Search among crystals of space group Cm for a specified band gap

The aim is to identify which of 10 crystals of space group Cm has a band gap of 1.014 eV, within 0.070 eV. The band gap is calculated for one candidate at a time with WC in GPAW. The geometries were taken from an earlier relaxation with r2SCAN. The mean atomic mass is known for all candidates, as shown in the table.

| candidate | mean atomic mass (u) |
|---|---|
| TaNb3As2N2 | 79.7 |
| Al3InSb3As | 79.5 |
| GaIn4BAs3P3 | 71.5 |
| Ga3AlN4 | 36.5 |
| Al2GaAs2P | 50.8 |
| PbSb2S3O3 | 66.1 |
| Al5GaSb2As4 | 62.3 |
| Ni3SiSn3 | 80.0 |
| Ga2AsN | 57.1 |
| AlGaInP3 | 50.7 |

For crystals of space group Cm, earlier results indicate that the band gap is mostly smaller where the mean atomic mass is higher. The candidates are chosen on this basis.

The search begins with Ga3AlN4, giving 2.454 eV. As the last result is too high, Al5GaSb2As4, with a higher mean atomic mass (62.3 u), was calculated next and gave 0.978 eV. With this result inside the tolerance, the search among the crystals was concluded after two runs.